Searching crystals of three elements for a wanted minimum optical phonon frequency

Our aim was to find a candidate among 8 crystals of three elements with a minimum optical phonon frequency within 1 cm⁻¹ of 67 cm⁻¹. The calculations were done one crystal at a time in LAMMPS with Stillinger-Weber.

For each candidate, the mean nearest-neighbour distance is known from previous calculations:

| candidate | structure | mean nearest-neighbour distance (Å) |
|---|---|---|
| Zn4TeS3 | P-4m2 | 2.4034 |
| HgCdTe2 | P3m1 | 2.7995 |
| ZnHgSe2 | Pna2_1 | 2.5028 |
| CdHg2Se3 | Imm2 | 2.6251 |
| Cd4HgS5 | I-4m2 | 2.5278 |
| Hg5Te2Se3 | R3m | 2.6657 |
| Hg5SeS4 | I-4m2 | 2.5480 |
| Hg4Te3Se | I-42m | 2.7053 |

Earlier results for crystals of three elements show that those with a larger mean nearest-neighbour distance mostly have a lower minimum optical phonon frequency. We used this to guide which candidate to try. For ZnHgSe2, our first candidate, we get a minimum optical phonon frequency of 54 cm⁻¹. The result is too low. Zn4TeS3, with a mean nearest-neighbour distance of 2.4034 Å, is a candidate with a smaller mean nearest-neighbour distance, and it gives 66 cm⁻¹. The result for Zn4TeS3, 66 cm⁻¹, is within the tolerance, so Zn4TeS3 is our answer. The search took two runs.